Matching a wanted density of states near the Fermi level within films that contain tungsten

The task is to find which of 10 films that contain tungsten reaches a density of states near the Fermi level of 0.589 states/eV per atom ±0.020 states/eV per atom. Candidates are run one by one with PBE in GPAW 26.7.0.

Each candidate's mean nearest-neighbour distance, from earlier calculations:

<table>
<tr><th>candidate</th><th>crystal structure</th><th>film</th><th>mean nearest-neighbour distance (Å)</th></tr>
<tr><td>WGe2(001)</td><td>I4/mmm</td><td>16.6 Å</td><td>2.70</td></tr>
<tr><td>WMoSi4(010)</td><td>Cmmm</td><td>11.8 Å</td><td>2.57</td></tr>
<tr><td>WC(11-20)</td><td>WC type</td><td>8.8 Å</td><td>2.14</td></tr>
<tr><td>Ta2W7(001)</td><td>–</td><td>14 Å, Ta at the surface</td><td>2.74</td></tr>
<tr><td>TaWMo(11-20)</td><td>P3m1</td><td>6.8 Å</td><td>2.71</td></tr>
<tr><td>NbWMoSi6(001)</td><td>–</td><td>10 Å, Nb at the surface</td><td>2.59</td></tr>
<tr><td>NbW2(001)</td><td>I4/mmm</td><td>9.7 Å</td><td>2.70</td></tr>
<tr><td>TaWMo2(110)</td><td>Heusler</td><td>4.5 Å</td><td>2.60</td></tr>
<tr><td>W2B(101)</td><td>I4/mcm</td><td>7.3 Å</td><td>2.29</td></tr>
<tr><td>W2Si3Ge(010)</td><td>Amm2</td><td>9.2 Å</td><td>2.54</td></tr>
</table>

Among films that contain tungsten, those with a larger mean nearest-neighbour distance have mostly had a higher density of states near the Fermi level in earlier results. That guides which candidate to try.

The first candidate is WGe2(001), with a density of states near the Fermi level of 0.651 states/eV per atom.

Too high. A smaller mean nearest-neighbour distance should help, so TaWMo2(110) (2.60 Å) comes next and yields 0.984 states/eV per atom.

That went against the rule of thumb: TaWMo2(110) is further from the target, so more than the mean nearest-neighbour distance matters. Since the value is too high, the next candidate is W2B(101), whose mean nearest-neighbour distance is smaller (2.29 Å). Result: 0.583 states/eV per atom.

So this one matches 0.589 states/eV per atom, and the search ends here.